For PbS (Cmcm), we search for the pressure that brings the minimum direct gap to 0.737 eV. A result within 0.009 eV counts as a match. The method is LDA, and the program is PySCF 2.15.1. The structures used here come from an earlier relaxation with r2SCAN+rVV10. Only the following settings are possible for the runs: 0, 2, 4, 6 and 8 GPa.

At 0 GPa, the first run gives 0.918 eV. The search started at one end of the range, and the result was too high. That leaves only the settings on one side. I chose 2 GPa for the next run. The result was 0.847 eV. Fitting a straight line to the last two runs, we expect the target at about 5.1 GPa. We run at 6 GPa, as close as we can get. The result is 0.764 eV. A straight line through the last two runs reaches the target at about 7.3 GPa. The nearest setting we can use is 8 GPa. It gives 0.738 eV. That is close enough to the target of 0.737 eV. The search stops here.